Finding the share of B replaced by Al at which BP (zinc blende) reaches a target density

To find the share of B replaced by Al at which the density of BP (zinc blende) is 2.64 g/cm³, within 0.03 g/cm³, I ran a series of calculations with PBEsol in VASP. Bear in mind that the calculations can be set up at 0, 25, 50, 75 and 100 % and at no other settings.

At 100 %, the first calculation came out at 2.35 g/cm³.

Since the starting run sat at the extreme end of the range and its result was already too low, the search could only move the other way. I tried 50 % next and got 2.64 g/cm³.

Since this lies within the tolerance, the search was complete after two runs.